The pressure is sought at which FePtSb (P-62m) has a density of 12.280 g/cm³ within 0.030 g/cm³. Each run is a PBE calculation in VASP. Runs can be performed at 0, 2, 4 and 6 GPa and at no other setting.

First run: 0 GPa, with 12.084 g/cm³. With the value too low and given that pressure raises the density, the next run uses 2 GPa. It gives 12.287 g/cm³. The target 12.280 g/cm³ is met within the tolerance, which ends the search after two runs. Interpolation between the runs puts exactly 12.280 g/cm³ at about 1.93 GPa.